Searching crystals that contain antimony for a wanted mean nearest-neighbour distance

From 15 crystals that contain antimony, find one with a mean nearest-neighbour distance of 2.82 Å, to within 0.02 Å. Candidates are calculated singly with PBE+D3(BJ) in CP2K 2026.2. The mean atomic mass of each candidate is already known:

```
candidate,mean atomic mass (u)
InSbTe2Se (R3m),114
In4SbAs2P (Cm),95
Al4Sb3P (P-43m),63
GaIn2Sb3 (Imm2),111
Sb4TeSeS2I4 (Pm),105
AlIn2SbAs2 (P3m1),88
AlGa2InSb4 (Cm),96
NaSb (P6_3/mmc),72
AlGa4In3Sb8 (Cm),102
Sb4Te4SeS (Pm),111
Cd2SbCl (R3m),96
AlGaIn2Sb4 (I-42m),102
GaInSbAs (R3m),95
InSbS3 (C2/m),67
Al2In2SbAs2P (Pmm2),73
```

To choose the next candidate, use the trend seen earlier for crystals that contain antimony: those with a higher mean atomic mass mostly have a larger mean nearest-neighbour distance.

Candidate one, In4SbAs2P, has a mean nearest-neighbour distance of 2.63 Å.

Below the target: a higher mean atomic mass is needed, and InSbTe2Se, at 114 u, gives 2.94 Å.

The straight line through the last two points meets the target at a mean atomic mass near 107 u. The candidate closest to this is Sb4TeSeS2I4 (105 u): 2.81 Å.

Here the crystal meets the target of 2.82 Å, and no further candidates need checking.